Selection of crystals that contain indium by formation energy

The question addressed here is which of 10 crystals that contain indium has a formation energy of −1.70 eV/atom, within 0.07 eV/atom. The formation energy is calculated for one candidate at a time with revTPSS in VASP 6.6.1.

Previous calculations have established the mean nearest-neighbour distance of each candidate, and these values are summarized in the table.

```
candidate    structure  mean nearest-neighbour distance (Å)
AlIn4Sb5         I-4m2                                 2.79
Sc3In4BN8         P3m1                                 2.03
Al3InSbAsP2         Pm                                 2.44
InRh         CsCl type                                 2.77
Ga3In3WO12          R3                                 1.96
In4BiSbP2         Pmm2                                 2.67
Al2Ga2InAs5         Cm                                 2.47
Al3InO6             R3                                 1.90
AlIn2PN2         I-4m2                                 2.14
Y2AlIn3N6           Cm                                 2.21
```

Among crystals that contain indium, previous calculations indicate that a larger mean nearest-neighbour distance generally accompanies a higher formation energy. The search is directed accordingly. The initial candidate, AlIn4Sb5, gives a value of −0.03 eV/atom. Because this value is above the target, the next calculation concerns AlIn2PN2, whose mean nearest-neighbour distance is smaller, at 2.14 Å. It returns −0.26 eV/atom. This result is too high, so a crystal with a smaller mean nearest-neighbour distance is taken next: Al3InO6, whose mean nearest-neighbour distance is 1.90 Å. It gives −2.67 eV/atom. According to a straight line through the two most recent results, the target corresponds to a mean nearest-neighbour distance of about 2.00 Å. The candidate closest to this value is Sc3In4BN8, with 2.03 Å, and it produces −0.44 eV/atom. Joining the last two results by a straight line indicates a mean nearest-neighbour distance of roughly 1.96 Å for the target. The nearest remaining candidate is Ga3In3WO12 (1.96 Å), which gives −1.73 eV/atom. With this value the search is complete, as this crystal meets the requirement.